For MgHgTe10 (C2/m), we are looking for the pressure that gives a lattice parameter b of 7.60 Å within 0.02 Å. Each run is a PBEsol calculation in GPAW 26.7.0. Runs are only possible at 0, 1, 2 and 4 GPa.

At 0 GPa, the starting point, the result is 8.01 Å. Our current value is too high, and pressure usually shortens the lattice parameters. That tells us which side to search, so the next setting was 1 GPa, giving 7.89 Å. Following a straight line through the last two runs, the target should be near 3.4 GPa. At 4 GPa, the nearest setting available, we get 7.60 Å. With that inside the tolerance, we can stop. The search used three runs altogether.

The runs above are summed up in the table that follows, in the order we ran them.

```
pressure (GPa)  b (Å)
0                8.01
1                7.89
4                7.60
```